Which of 11 crystals that contain iridium has a formation energy of -0.56 eV/atom, within 0.05 eV/atom? The formation energy is calculated with SevenNet-0 in SevenNet, one candidate at a time.

Values of the mean nearest-neighbour distance, taken from earlier calculations, are listed for all candidates.

| candidate | mean nearest-neighbour distance (Å) |
|---|---|
| Al4NiPtIr2 (Pm) | 2.536 |
| LiCoIrSi (F-43m) | 2.467 |
| In6IrGe2O8 (Fm-3m) | 2.073 |
| Al8Ni2Cu4IrRu (Immm) | 2.541 |
| SrCaIr3O8 (R3m) | 2.085 |
| Co3Ir (R-3m) | 2.518 |
| Ir3Ru (Imm2) | 2.695 |
| Co2IrSi6 (P-3m1) | 2.314 |
| IrS2 (rutile) | 2.307 |
| CoPtIr2Si4 (Pm) | 2.366 |
| Cu3Pt2Ir (P3m1) | 2.603 |

For crystals that contain iridium, earlier results link a larger mean nearest-neighbour distance to a higher formation energy in most cases. The choice follows this rule. Starting with Cu3Pt2Ir gives a formation energy of -0.05 eV/atom. Too high. Next is a crystal with a smaller mean nearest-neighbour distance: LiCoIrSi, at 2.467 Å. It gives -0.54 eV/atom. This meets the target within the tolerance, so the search ends here with this crystal.